# Tuning the volume per atom of Cd7HgTe2S6 (P3m1) by biaxial strain in the (0001) plane

For Cd7HgTe2S6 (P3m1), the biaxial strain in the (0001) plane is sought at which the volume per atom equals 26.769 Å³ within a tolerance of 0.070 Å³. The volume per atom is calculated with Stillinger-Weber using LAMMPS. Calculations are available only at -1, 0, +1 and +2 %.

The search begins at 0 %, where the result is 26.905 Å³. Because stretching a crystal usually gives it more volume, a value that is too high points to -1 % as the next setting. This run gives 26.540 Å³. The target of 26.769 Å³ lies between the results for -1 % and 0 %, which are neighbouring settings, but neither result is within the tolerance. The closer of the two is 0 %, with 26.905 Å³. Linear interpolation between the two results reaches the target at about -0.4 %.